Which strain along [11-20] under uniaxial stress gives MoN (NiAs type) a volume per atom of 10.07 Å³, within 0.01 Å³? This is determined with MACE-MPA-0 in MACE 0.3.16. Runs are possible only at the following settings: 0, +1, +2 and +3 %.

First run at 0 %: 9.93 Å³.

The value so far is too low. Since stretching a crystal usually gives it more volume, the next run uses +1 %, which gives 9.98 Å³.

Taking the last two runs as a straight line, the target falls at about +2.8 %. The closest setting available, +3 %, yields 10.07 Å³.

With 10.07 Å³, the run at +3 % meets the target after three runs.